Target: a band gap of 5.285 eV, within 0.009 eV, for NaHO (Pbcm). Setting varied: biaxial strain in the (010) plane. Method: HSE06@PBE in GPAW 26.7.0. The crystal structures were relaxed beforehand with PBEsol. No setting other than -0.75, 0, +0.75 and +1.5 % can be run.

Starting at 0 %, the value is 5.214 eV. The value lies below the target. With one point the direction is unknown, so a second run follows at +0.75 %, giving 5.165 eV. A straight line through the two latest results meets the target near -1.09 %, so the next run uses -0.75 % and gives 5.288 eV. The result lies close enough to 5.285 eV, within the tolerance, and the search is complete.